## Choosing one of the crystals that contain sodium by its longitudinal speed of sound

I tried to identify which of 10 crystals that contain sodium has a longitudinal speed of sound matching 5.875 km/s within 0.200 km/s. For this I ran SevenNet-l3i5 calculations in SevenNet 0.13.0, one candidate at a time.

Earlier calculations give the volume per atom for every candidate. I list them below.

<table>
<tr><th>candidate</th><th>volume per atom (Å³)</th></tr>
<tr><td>NaLaSi2O6 (P4/mmm)</td><td>9.82</td></tr>
<tr><td>Na2TaNbO6 (C2)</td><td>14.08</td></tr>
<tr><td>Na6Se2ClO8F (Fm-3m)</td><td>16.07</td></tr>
<tr><td>Na3Ga2Tl3N6 (P-6)</td><td>16.20</td></tr>
<tr><td>Na3TaSb2O9 (P-3m1)</td><td>12.46</td></tr>
<tr><td>Na4InBH8Cl2O8 (P-4m2)</td><td>12.17</td></tr>
<tr><td>Na3LiB4O8 (P1)</td><td>12.69</td></tr>
<tr><td>Na2TaSbO6 (R-3)</td><td>12.05</td></tr>
<tr><td>NaLiAl2O4 (C2/m)</td><td>9.11</td></tr>
<tr><td>NaSb3H2O9 (P-1)</td><td>13.80</td></tr>
</table>

For crystals that contain sodium, earlier results suggest that the longitudinal speed of sound is mostly lower when the volume per atom is larger. I used this rule to pick candidates.

For NaLaSi2O6, the first candidate, I got a longitudinal speed of sound of 7.450 km/s. This was too high, so I chose a crystal with a larger volume per atom next: Na2TaSbO6, whose volume per atom is 12.05 Å³. It gave 6.270 km/s. A linear estimate from the last two results pointed to a volume per atom of about 12.80 Å³. I picked Na3LiB4O8, with 12.69 Å³, as the closest remaining crystal and obtained 5.790 km/s. This crystal matches the target of 5.875 km/s within the tolerance, which ended my search.